Matching a chosen density within crystals that contain nitrogen

Aim: among 15 crystals that contain nitrogen, find one with a density of 4.61 g/cm³, within 0.40 g/cm³. Candidates are calculated one by one with r2SCAN in GPAW.

Known in advance for every candidate is its mean atomic mass, given here.

| candidate | mean atomic mass (u) |
|---|---|
| Zr2NbN3 (P-6) | 52.90 |
| Hf3N4 (C2/m) | 84.50 |
| Ba2VPN4 (P4mm) | 51.58 |
| Sr2HgN2 (I4/mmm) | 80.77 |
| WN (zinc blende) | 98.92 |
| Mg2AuN (R3m) | 64.90 |
| AlGaInN3 (Imm2) | 42.26 |
| HfMo2N3 (P-6m2) | 68.74 |
| YSc5N6 (Pmmm) | 33.14 |
| RbScZnN2 (P-4m2) | 44.76 |
| TaCrWN3 (P3m1) | 76.47 |
| Ta4NbN5 (P-6m2) | 88.67 |
| VRuCN (P3m1) | 44.51 |
| AlB3N4 (P-4m2) | 14.43 |
| TiTaN2 (Imm2) | 64.21 |

In earlier results for crystals that contain nitrogen, the density was mostly higher where the mean atomic mass was higher. This rule, limited to crystals that contain nitrogen, informs the selection.

For AlGaInN3, the first candidate, the density is 5.65 g/cm³.

Too high. The next candidate should have a lower mean atomic mass, so YSc5N6 (33.14 u) is tried. It gives 4.61 g/cm³.

This is the crystal in question, and the search ends.